Minimum direct gap among crystals that contain oxygen

To find which of 10 crystals that contain oxygen came to a minimum direct gap of 4.628 eV, within 0.100 eV, candidates were calculated singly in Quantum ESPRESSO with PBE.

The following table lists the formation energy of every candidate, as obtained in earlier calculations.

| candidate | structure | formation energy (eV/atom) |
|---|---|---|
| Zr2SiPbO8 | I-4 | −2.54 |
| Zr2GeO6 | C222 | −2.67 |
| YScAl2O6 | R3 | −3.18 |
| Sr2NbAlO6 | P4/mmm | −2.94 |
| SnO2 | C222_1 | −1.27 |
| BaTiO3 | P4mm | −3.10 |
| Sr3GaPO7 | P6_3mc | −2.55 |
| Li2NbBiO6 | Amm2 | −1.69 |
| Mg2SiCO6 | R32 | −2.23 |
| CaYScO4 | I4mm | −3.18 |

In earlier results for crystals that contain oxygen, those with a higher formation energy tended to have a smaller minimum direct gap. Candidates were chosen with this in mind.

The calculation for SnO2, the starting candidate, gave 2.073 eV.

To raise the value, Zr2SiPbO8 was calculated next, its formation energy being −2.54 eV/atom and thus lower. The result was 2.094 eV.

The value lay below the target, so YScAl2O6, with a lower formation energy (−3.18 eV/atom), followed. It gave 4.679 eV.

The crystal therefore met the requirement, and the search stopped here.